### Films with (010) faces: selection by ionisation energy

This report covers a search among 10 films with (010) faces for an ionisation energy of 7.48 eV within 0.10 eV. Each candidate is calculated separately with PBE in CP2K. All structures were first relaxed with PBEsol and then used as input.

For each candidate, the band gap from earlier calculations is as follows.

```
candidate	crystal structure	film	band gap (eV)
TaAlO4(010)	Pbcn	5.6 Å	4.5
TiO2(010)	Pbcn	8.2 Å	2.6
AlAuS3(010)	Cc	11.3 Å	0.7
Si2Ge3Sn(010)	Cm	4.0 Å, H-capped	2.0
Sc3InN4(010)	C2/m	6.4 Å	1.1
Sc5Al5In10As4N16(010)	–	8 Å, As at the surface	1.1
Y2Sc3N5(010)	Immm	7.0 Å	0.2
AlInCu2O4(010)	C2/m	7.6 Å	0.2
HfSnO4(010)	Cmmm	13.6 Å	1.7
Si3GeF(010)	–	13 Å, H-capped, F at the surface	0.6
```

Guiding rule, from earlier results for films with (010) faces: the band gap and the ionisation energy mostly rise together, so a larger band gap points to a higher ionisation energy.

Run 1: Si2Ge3Sn(010), 4.69 eV. This is too low, so a crystal with a larger band gap is next: TaAlO4(010), with 4.5 eV. It gives 7.49 eV. This crystal meets the target, and no further candidates need to be checked.